Calculations with PBE in SIESTA are used to determine the pressure at which LiNiSO (R3m) attains a mean nearest-neighbour distance of 2.05 Å, to within 0.01 Å. The search is confined to the settings 0, 4, 8 and 16 GPa, since these are the only ones at which a run can be made.

A first calculation at 0 GPa yields 2.09 Å. It is known that pressure usually brings the atoms closer together. With the current value too high, this fixes the side on which the search must continue, and the run with 4 GPa returned 2.07 Å.

A linear estimate from the last two results places the target at about 8.0 GPa, so the next run is made at 8 GPa, the closest setting available, and gives 2.05 Å. With this value inside the tolerance, the search comes to an end.